Question: which of 9 crystals of three elements has an effective hole mass of 0.444 mₑ, within 0.030 mₑ? The effective hole mass is calculated with r2SCAN+D3(BJ)-ATM in the unnamed plane-wave code, one candidate at a time.

Table: minimum direct gap of the candidates, from earlier calculations.

| candidate | minimum direct gap (eV) |
|---|---|
| ScBN2 (R-3m) | 2.48 |
| V2Pd3S8 (P-3m1) | 1.53 |
| GeBiTe3 (P-31m) | 0.61 |
| GaInSe2 (R3m) | 0.92 |
| Y2CdS4 (spinel) | 1.57 |
| Bi4Se3O3 (C2) | 1.42 |
| LiAg3O2 (R-3m) | 1.18 |
| MgSiO3 (C2/m) | 5.84 |
| Ba3Zr2S7 (I4/mmm) | 1.11 |

For crystals of three elements, earlier results indicate that the effective hole mass is mostly larger when the minimum direct gap is larger. This is used to select candidates.

The first candidate is V2Pd3S8. Its effective hole mass comes out as 1.134 mₑ. The result is too high. GeBiTe3, with a smaller minimum direct gap of 0.61 eV, follows and gives 0.457 mₑ. This is within the tolerance of the target, so this crystal is the one sought.